# Searching sheets that contain tungsten for a wanted electron affinity

We are looking for a crystal among 10 sheets that contain tungsten whose electron affinity is 4.1 eV to within 0.1 eV. The electron affinity is calculated for one candidate after another, using optB88-vdW in CP2K 2026.2. The table below lists the mean nearest-neighbour distance for each candidate, taken from earlier calculations.

```
candidate                   form  mean nearest-neighbour distance (Å)
W3Se4S2             single layer                                 2.48
W2Se3S                  2 layers                                 2.49
WMoBr4O4            single layer                                 2.06
WS2        turned 180°, S over W                                 2.43
WMoTe4              single layer                                 2.79
WMoO4               single layer                                 2.03
WSe2                    2 layers                                 2.56
WMoS4               single layer                                 2.42
WTe2                    2 layers                                 2.77
WMoSe4                  2 layers                                 2.56
```

Our choice was guided by earlier results for sheets that contain tungsten, which show that those with a larger mean nearest-neighbour distance mostly have a smaller electron affinity.

The first candidate is WSe2, and its electron affinity comes out as 3.8 eV. This is too low, so we next take a crystal with a smaller mean nearest-neighbour distance: W3Se4S2, whose mean nearest-neighbour distance is 2.48 Å. It gives 3.7 eV. The result for W3Se4S2 moved away from the target, against the rule of thumb. So the mean nearest-neighbour distance is not all that counts, and we continue the search. Since we are below the target, we look for a smaller mean nearest-neighbour distance. For WMoS4 it is 2.42 Å, and the result is 4.4 eV. The last two results define a straight line, which meets the target at a mean nearest-neighbour distance of about 2.45 Å. Of the remaining candidates, WS2 with 2.43 Å is nearest to this, and it gives 4.1 eV. This crystal is therefore the one we set out to find, with 4.1 eV as the target, and no further candidates needed checking.